We look for the biaxial strain in the (110) plane at which NbAs (I4_1md) has a volume per atom of 17.616 Å³. A deviation of up to 0.050 Å³ is accepted. Each run is a HISS calculation with the unnamed plane-wave code. Only the settings -2, -1, 0, +1 and +2 % are available for runs.

We start at 0 %. The result is 17.079 Å³. The search stands at a value that is too low. It is known that stretching a crystal usually gives it more volume. Following that, the next setting is +1 %. It gives 17.356 Å³. From a linear estimate, the target lies at about +1.9 %. We pick +2 %, the nearest available setting, and get 17.633 Å³. This value is close enough to the target of 17.616 Å³. The search took three runs.

This table gathers all runs described so far. Each row is one run, in order.

```
strain (%)  volume per atom (Å³)
0                         17.079
1                         17.356
2                         17.633
```